### Search among crystals that contain magnesium for a given effective hole mass

The question is which of 14 crystals that contain magnesium has an effective hole mass of 0.926 mₑ, within 0.040 mₑ. The effective hole mass is calculated with r2SCAN in VASP, one candidate after the other.

For each candidate, the band gap is known from earlier calculations. The table shows these values.

```
candidate      structure  band gap (eV)
Cs3Mg3Br7Cl2        C2/m            4.7
MgSiP2             I-42d            1.6
Mg7ZnO8             P2/m            4.7
Mg4ScAlO7       P6_3/mmc            4.2
MgZnS2                Cm            3.4
Li4Mg2Sn2SeS7         P1            2.9
MgCd2Te3           I-4m2            1.7
MgSc2SnO6           Imm2            2.1
Mg2ZnHgTe3S         Pmm2            1.0
BaCaMg4P4           P2/m            1.6
MgZnCd2Te4            Cm            1.6
Mg6Te2Se3S          P3m1            2.2
MgGeN2             I-42d            3.2
MgPb2Te2Se        I4/mmm            1.0
```

The choice follows a trend seen in earlier results for crystals that contain magnesium. When the band gap is larger, the effective hole mass is mostly larger too.

1. The search begins with MgZnCd2Te4, which gives 0.281 mₑ.
2. This falls short. The next candidate, Li4Mg2Sn2SeS7, has a larger band gap of 2.9 eV. Its result is 0.914 mₑ.

This is the one that was looked for. The search stops after two runs.